Target: a Young's modulus of 247 GPa, within 8 GPa. Candidates: 14 crystals of space group Fm-3m. Each is calculated with MACE-MPA-0 in MACE, one at a time.

The table below lists the volume per atom of each candidate from earlier calculations.

| candidate | volume per atom (Å³) |
|---|---|
| Cs2PtI6 | 45.97 |
| Ca6AuSiN2 | 22.54 |
| Ba2BiPO6 | 14.07 |
| LaYSc2O6 | 13.24 |
| Ca2MgOsO6 | 12.12 |
| Ba2HfRuO6 | 14.09 |
| Ba2ScSbO6 | 14.31 |
| NaNdTa2O6 | 12.94 |
| CaGe2PbO6 | 11.52 |
| Sr2AgIO6 | 14.75 |
| Ba2TiRuO6 | 13.24 |
| Ba2ZrRuO6 | 14.30 |
| CaLi6Cl8 | 19.45 |
| Ba2SbPO6 | 13.84 |

Earlier results for crystals of space group Fm-3m show that those with a larger volume per atom mostly have a lower Young's modulus. This guides the choice.

The first candidate is LaYSc2O6. Its Young's modulus comes out at 232 GPa. The value is below the target, so we pick a smaller volume per atom. CaGe2PbO6 has 11.52 Å³ and gives 250 GPa. This crystal is the one that was looked for.